The strain along [100] under uniaxial stress is adjusted until the band gap of Mg2SeS (P-4m2) lies within 0.01 eV of 5.17 eV. Each run uses GLLB-SC as implemented in GPAW. Each crystal structure had first been relaxed using HSE06. Each calculation must use one of the settings -3, -2, -1 and 0 %. Settings outside this list are not available.

The search begins at 0 %, which gives 5.39 eV. The first run was made at an extreme setting. Its result was too high. This left only the settings on one side as candidates. The next choice was −1 %, which gave 5.32 eV. A linear estimate puts the target at roughly −3.1 %. The nearest setting, −3 %, gives 5.17 eV. This value is within the tolerance. The search ends after three runs.